# Adjustment of biaxial strain in the (0001) plane to reach a chosen mean nearest-neighbour distance for BN (wurtzite)

For BN (wurtzite), the biaxial strain in the (0001) plane is sought at which the mean nearest-neighbour distance comes to 1.547 Å, with a tolerance of 0.001 Å. Each run uses GFN1-xTB as implemented in tblite. The available runs are restricted to the settings -2.25, -1.5, -0.75 and 0 %.

The initial run is made at 0 % and gives 1.564 Å. The last value was too high. Because stretching a crystal usually moves its atoms apart, the search continued at -1.5 %, where the value is 1.546 Å. The result agrees with the target of 1.547 Å within the tolerance, so no further run is needed.